Target in-plane stress of RhRu5 (P-3m1): search over biaxial strain in the (0001) plane

Sought: the biaxial strain in the (0001) plane at which RhRu5 (P-3m1) has an in-plane stress of 12.65 GPa, within 2.00 GPa. Calculated with PBE in VASP 6.6.1. Calculations can be run at -2.4, -1.2, +1.2 and +2.4 % only.

A first run at -2.4 % yields -17.25 GPa.
The value so far is too low. Since more stretching needs more tensile stress, the next run uses -1.2 %, which gives -8.04 GPa.
A linear estimate through the last two results gives about +1.5 %. Nearest available is +1.2 %: 6.94 GPa.
A straight line through the last two runs reaches the target at about +2.1 %. The nearest available setting, +2.4 %, gives 12.84 GPa.
The result is within the tolerance, and the search stops.